This page records a search among 11 crystals that contain zinc for a bulk modulus of 144.38 GPa (tolerance 2.00 GPa). Calculations were done one by one with rigid-ion Morse in LAMMPS 22 Jul 2025.

I collected the volume per atom of the candidates from earlier calculations in this table:

| candidate | structure | volume per atom (Å³) |
|---|---|---|
| MgZnO2 | R-3m | 9.286 |
| Mg4ZnO5 | Immm | 9.432 |
| Mg3ZnSn2O8 | R-3m | 11.508 |
| MgZn3O4 | P4/mmm | 9.171 |
| MgZn5O6 | P31m | 11.703 |
| Zn2SiSnO6 | P2_1/c | 9.698 |
| Mg3ZnGe2O8 | R-3m | 10.286 |
| MgZn4O5 | R3m | 11.743 |
| ZrZnO3 | R3c | 11.540 |
| Ti2MnZnO6 | R3 | 10.781 |
| MgZn4O5 | R-3m | 9.145 |

In earlier results for crystals that contain zinc, the bulk modulus is mostly lower when the volume per atom is larger. This trend guides the choice.

For Mg3ZnSn2O8, the first one I calculated, the bulk modulus is 150.52 GPa. Since the result is above the target, I picked MgZn4O5 (R3m), with a larger volume per atom of 11.743 Å³. Its result is 144.88 GPa. This crystal fits the target within the tolerance, and I stopped the search after two runs.